### Searching among films that contain mercury for a given ionisation energy

In this exercise we look among 10 films that contain mercury for one with an ionisation energy of 4.912 eV, within 0.040 eV. The ionisation energy is calculated for one candidate at a time with PBEsol in VASP 6.6.1. Before starting, we gather the band gap of each candidate from earlier calculations in the following table.

| candidate | crystal structure | film | band gap (eV) |
|---|---|---|---|
| Hg2PBr(11-20) | R3m | 4.3 Å | 1.9 |
| Hg3SeS2(100) | I-4m2 | 4.2 Å | 1.1 |
| HgS(110) | zinc blende | 10.4 Å | 0.5 |
| HgTe(10-10) | P3_121 | 14.3 Å | 0.3 |
| Zn2CdHg3Te6(010) | Cm | 20.1 Å | 0.6 |
| ZnHg2Te2S(010) | Imm2 | 6.6 Å | 0.5 |
| ZnHg4Te4Se(11-20) | R3m | 6.7 Å | 0.8 |
| Zn3Hg2SeS4(11-20) | R3m | 4.0 Å | 2.1 |
| Mg3Zn2HgO6(100) | C2 | 9.8 Å | 1.3 |
| MnHgTeSe(11-20) | P3m1 | 4.4 Å | 0.6 |

Earlier results for films that contain mercury show that those with a larger band gap mostly have a higher ionisation energy, and we use this to guide the choice of candidates. The calculation for ZnHg4Te4Se(11-20), our first candidate, yields 5.036 eV. Because the value is above the target, we look for a smaller band gap and take Zn2CdHg3Te6(010) (0.6 eV). Its result is 4.969 eV. Since we are above the target, the next candidate should have a smaller band gap. We choose HgS(110), whose band gap is 0.5 eV, and get 5.510 eV. Against our expectation, the result for HgS(110) moved away from the target, a reminder that the band gap is only a rough guide. The search continues. Since we are above the target, the next candidate should have a smaller band gap. We choose HgTe(10-10), whose band gap is 0.3 eV, and get 4.896 eV. The search among the crystals is complete, since this one meets the target of 4.912 eV.